Which of the 11 crystals that contain silicon reaches a minimum optical phonon frequency of 39.9 cm⁻¹, within 4.0 cm⁻¹, follows from calculations with PET-MAD-S 1.6 in UPET, run for one candidate at a time.

The following table gives the bulk modulus of each candidate from earlier calculations.

```
candidate    structure  bulk modulus (GPa)
TaSi4C5           Imm2                 208
SrSiN2          P4/nmm                 148
Si12Ge3Sn          R3m                  80
Ti2V2Si3Ge        Pmm2                 130
MgSiAs2           R-3m                  76
Si9Ge5             R3m                  81
TiNbSiC            R3m                 172
Si3Pb2              Cm                  56
Ti2CuAuSi4       P-4m2                 118
V4SiC3        P6_3/mmc                 216
Nb2Mo2Si7Ge       P4mm                 169
```

The search relies on a trend from earlier results for crystals that contain silicon: where the bulk modulus is higher, the minimum optical phonon frequency is mostly higher as well.

1. MgSiAs2 comes first and gives 119.5 cm⁻¹.
2. Too high. A candidate with a lower bulk modulus follows, namely Si3Pb2 at 56 GPa, and yields 42.4 cm⁻¹.

The crystal therefore fits the target, which ends the search.